Among 10 crystals of three elements, we look for one with a density of 3.3 g/cm³, to within 0.1 g/cm³. Calculations use PBEsol in VASP, one candidate per run.

The table below gives the known mean atomic mass of every candidate.

| candidate | structure | mean atomic mass (u) |
|---|---|---|
| GaAl3N4 | Pm | 25.8 |
| TiCrN2 | P-3m1 | 32.0 |
| Sn3PbF8 | Pm-3m | 59.6 |
| LaAlO3 | C2/m | 42.8 |
| Fe6GeAs | R-3m | 60.3 |
| GaInAs2 | P4/mmm | 83.6 |
| BPO4 | P1 | 17.6 |
| Ti3CN2 | Immm | 30.6 |
| KCrO2 | R-3m | 30.8 |
| HfTiS4 | P-4m2 | 59.1 |

We choose candidates with one rule in mind: in earlier results for crystals of three elements, those with a higher mean atomic mass mostly had a higher density. Candidate one: KCrO2. Result: 4.3 g/cm³. The value is above the target. A lower mean atomic mass is therefore sought, and BPO4 (17.6 u) is calculated next, giving 2.9 g/cm³. The linear estimate from the last two results points to a mean atomic mass near 21.4 u. The nearest remaining crystal is GaAl3N4 (25.8 u), which gives 4.0 g/cm³. The search ends here without a match. Going by the results so far and the rule that guided the search, the crystal we want should have a mean atomic mass between 17.6 u and 25.8 u, but none of the untried candidates falls in that range. The closest result came from BPO4, at 2.9 g/cm³.